At what biaxial strain in the (100) plane does the band gap of ZrP2S6 (Fdd2) come to 1.992 eV, within 0.005 eV? Calculations with PBE in CP2K answer this. The crystal structures were relaxed beforehand with PBEsol. Results are available solely for -2.4, -1.2, 0, +1.2 and +2.4 %.

At −2.4 % the result is 2.067 eV. A value above the target at the outermost setting leaves settings on one side only. The next, 0 %, yields 2.026 eV. A straight line through the last two runs reaches the target at about +2.0 %, and the nearest available setting, +2.4 %, gives 1.960 eV. A linear estimate places the target at about +1.2 %. The run at the nearest setting, +1.2 %, yields 1.993 eV. This meets the target within the tolerance and concludes the search.